# Tuning the volume per atom of ZnCd5S6 (R3) by biaxial strain in the (0001) plane

I want to know at what biaxial strain in the (0001) plane the volume per atom of ZnCd5S6 (R3) comes to 23.59 Å³, within 0.05 Å³, and I determine this from Stillinger-Weber calculations run in LAMMPS. My runs are limited to -3, -2, -1 and 0 %.

The first run, at 0 %, gives 23.95 Å³.

Status: the value is too high. From physics, stretching a crystal usually gives it more volume. I therefore ran -1 % next, which returned 23.61 Å³. That meets the target within tolerance. I ended the search after two runs.